At which share of Bi replaced by Sb does Bi2Te3 (C2/m) reach a lattice parameter a of 7.5104 Å, to within 0.0100 Å? This is settled by PET-OMat-S+D3(BJ) calculations run in UPET 0.3.1. We can run at 0, 25, 50 and 75 %, with nothing in between.

Starting point 50 % yields 7.5314 Å. The value lies above the target. Since one run cannot tell which direction helps, a second is made at 75 %, with 7.4797 Å. No setting meets the tolerance. 50 % and 75 % are neighbours and bracket 7.5104 Å, yet both miss. The nearer one is 50 %, with 7.5314 Å. Linear interpolation puts the target at roughly 60 %.